The question for this part of the work was at what biaxial strain in the (0001) plane the mean nearest-neighbour distance of SiGe2 (P3m1) comes to 2.423 Å, within 0.001 Å. We answered it with PBEsol calculations in GPAW. Only the settings 0, +1.5, +3 and +4.5 % were available for runs, and no values between them have been computed.

Our starting point was 0 %, where the calculation gave 2.413 Å.
The value obtained so far was too low, and since stretching a crystal usually moves its atoms apart, the search moved to +3 %, which gave 2.431 Å.
Drawing a straight line through the two most recent results puts the target near +1.7 %. We therefore chose +1.5 %, which is as close as the settings allow, and found 2.423 Å.
That is close enough to the target of 2.423 Å, and no further runs were needed.